For BiSbTeSe2 (R3m), the strain along [1-100] under uniaxial stress is sought at which its mean nearest-neighbour distance comes to 2.9404 Å, within 0.0004 Å, by means of PBE+D3(BJ) calculations performed with VASP. Calculations are available only at -2, -1, 0, +1 and +2 %, so the answer can be given only in terms of these settings.

At −2 %, the initial run produces 2.9245 Å.

It is established that stretching a crystal usually moves its atoms apart. As the value found up to this point is too low, the search continued at 0 %, where the calculation gave 2.9390 Å.

Since the step moved towards the target but did not reach it, the next run goes further in the same direction, to +1 %, and returns 2.9403 Å.

The result is thus within the tolerance, which concludes the search after three runs.